**Searching crystals of space group Cm that contain arsenic for a given density of states near the Fermi level**

Which of these 9 crystals of space group Cm that contain arsenic has a density of states near the Fermi level of 0.45 states/eV per atom, within 0.01 states/eV per atom? The density of states near the Fermi level is calculated with PBEsol in Quantum ESPRESSO, one candidate at a time.

From earlier calculations, the candidates have the following values of mean nearest-neighbour distance.

```json
[
  {"candidate": "AlInAuAs3", "mean nearest-neighbour distance (Å)": 2.49},
  {"candidate": "AlGaAsN", "mean nearest-neighbour distance (Å)": 2.07},
  {"candidate": "WMoAsP3", "mean nearest-neighbour distance (Å)": 2.30},
  {"candidate": "AlGa3As2N2", "mean nearest-neighbour distance (Å)": 2.07},
  {"candidate": "AlB3AsN3", "mean nearest-neighbour distance (Å)": 1.59},
  {"candidate": "Al2GaAsN2", "mean nearest-neighbour distance (Å)": 2.00},
  {"candidate": "AlB2AsN2", "mean nearest-neighbour distance (Å)": 1.62},
  {"candidate": "AuHgPbAs2", "mean nearest-neighbour distance (Å)": 2.69},
  {"candidate": "Al2AsN", "mean nearest-neighbour distance (Å)": 2.05}
]
```

Among crystals of space group Cm that contain arsenic, a larger mean nearest-neighbour distance has mostly gone with a higher density of states near the Fermi level in earlier results. That is a useful guide for picking the next candidate. A first calculation for AlB2AsN2 yields a density of states near the Fermi level of 0.15 states/eV per atom. Too low. Moving to a larger mean nearest-neighbour distance, the next choice is AlInAuAs3 (2.49 Å), which yields 0.45 states/eV per atom. So this is the crystal in question, and the search stops after two runs.